### Searching single layers that contain bromine for a target density of states near the Fermi level

To find which of 9 single layers that contain bromine reaches a density of states near the Fermi level of 0.41 states/eV per atom within 0.05 states/eV per atom, the candidates are calculated in turn with PBEsol in SIESTA. Before the search begins, the mean nearest-neighbour distance of each candidate is taken from earlier calculations and listed in the table that follows.

```
candidate   mean nearest-neighbour distance (Å)
CoPtBr4                                    2.54
PdBr2                                      2.62
ZrPbPBr                                    2.66
TiPbPBr                                    2.55
CoPdBr4                                    2.55
FeBr2                                      2.58
HfPbPBr                                    2.64
CoBr2                                      2.53
ZrHfBi2Br2                                 2.82
```

For single layers that contain bromine, earlier results indicate that the density of states near the Fermi level is mostly lower where the mean nearest-neighbour distance is larger. The search uses this to decide which candidate to try.

The first calculation is for CoPdBr4. Its density of states near the Fermi level comes out as 1.45 states/eV per atom. Since the value is too high, a candidate with a larger mean nearest-neighbour distance is chosen next. This is ZrPbPBr, whose mean nearest-neighbour distance is 2.66 Å, and its result is 0.44 states/eV per atom. With this result inside the tolerance, the crystal is identified, and the workflow stops after two runs.